# Finding the pressure that gives Zr2HfNbO8 (R-3m) the wanted mean nearest-neighbour distance

Which pressure gives Zr2HfNbO8 (R-3m) a mean nearest-neighbour distance of 2.178 Å, within 0.001 Å? Calculations with PET-OMat-S in UPET settle this. We can run the calculations only at 0, 2.5, 5 and 7.5 GPa.

We start at 0 GPa and get 2.192 Å. With the value too high, we turn to 2.5 GPa, because pressure usually brings the atoms closer together. This run gives 2.184 Å. From the last two runs, a linear estimate gives about 4.4 GPa. The nearest setting we can use is 5 GPa, and it gives 2.178 Å. This lies within the tolerance, so the search stops here after three runs.